Using r2SCAN in VASP 6.6.1, we went through 13 films with (001) faces that contain oxygen one candidate at a time, looking for one with an electron affinity of 2.583 eV, within 0.200 eV. All structures were taken from an earlier relaxation with PBE.

Each candidate's band gap is already available from earlier calculations, and we list these values here.

```
candidate,crystal structure,film,band gap (eV)
La4Y2O9(001),C2/m,8.8 Å,4.0
SnO2(001),Pbcn,10.6 Å,0.9
Ge5Se2O8(001),–,"9 Å, Se at the surface",1.6
GeSnO4(001),P2/c,10.1 Å,1.2
MgGeO3(001),C2/m,11.9 Å,3.2
ScAlO3(001),Pnma,7.5 Å,4.2
MgO(001),rock salt,4.2 Å,3.9
HfTiO4(001),P2/c,10.2 Å,2.6
Ge3SeO5(001),–,"11 Å, Se at the surface",1.6
Ba2TiO4(001),I4/mmm,20.2 Å,2.2
VO2(001),rutile,4.3 Å,0.2
ZnO(001),rock salt,13.0 Å,1.2
Na4IrO4(001),I4/m,7.1 Å,0.8
```

In earlier results for films with (001) faces that contain oxygen, candidates with a larger band gap mostly had a smaller electron affinity, so we let the band gap steer the search.

First in line is Ge5Se2O8(001). Its electron affinity is 5.066 eV.

The result exceeds the target, which points to a larger band gap. We therefore take MgGeO3(001) (3.2 eV) and obtain 4.371 eV.

To bring the result down, we pick a crystal with a larger band gap, namely ScAlO3(001) (4.2 eV), and obtain 2.615 eV.

The result falls within the tolerance, so this is the crystal the search was after.